My aim was to find a crystal among 13 crystals of space group Amm2 with a mean nearest-neighbour distance of 2.414 Å, allowing a deviation of 0.030 Å. Each candidate was calculated separately with PBE in VASP 6.6.1.

The table below lists the mean atomic mass of each candidate, which was already known.

| candidate | mean atomic mass (u) |
|---|---|
| Ba2TiRuO6 | 51.96 |
| Sc3Cu2AuSi3 | 60.35 |
| KYHf2O6 | 58.10 |
| ZrHf2Ti3C2N4 | 55.99 |
| YbScSi2 | 68.54 |
| Al13Co2Sn | 36.71 |
| Na4SeS | 33.83 |
| MgCd2HgTe4 | 120.01 |
| In3TlAs3P | 100.57 |
| Y2GaCd2As | 91.21 |
| BaB2C6 | 25.67 |
| La2Al4Cu3Ag3 | 75.00 |
| Cs2PdBiAs | 131.23 |

My choice was guided by a trend in earlier results for crystals of space group Amm2: those with a higher mean atomic mass mostly also have a larger mean nearest-neighbour distance.

I started with YbScSi2, which gave 2.655 Å. Because the result was too high, I looked for a lower mean atomic mass and chose Ba2TiRuO6 at 51.96 u. I got 2.139 Å. From a linear estimate based on the last two results, the target should lie near a mean atomic mass of 60.80 u. The closest remaining candidate was Sc3Cu2AuSi3, at 60.35 u, which gave 2.571 Å. I drew a straight line through my last two results, which reaches the target at a mean atomic mass of roughly 57.30 u. I therefore chose KYHf2O6, whose mean atomic mass is 58.10 u, and got 2.144 Å. In the end, the search gave no crystal in the range I needed. My results and the search rule placed the wanted mean atomic mass between 58.10 u and 60.35 u, and none of the candidates still open to me has a value there. The nearest result I obtained belongs to Sc3Cu2AuSi3, with 2.571 Å.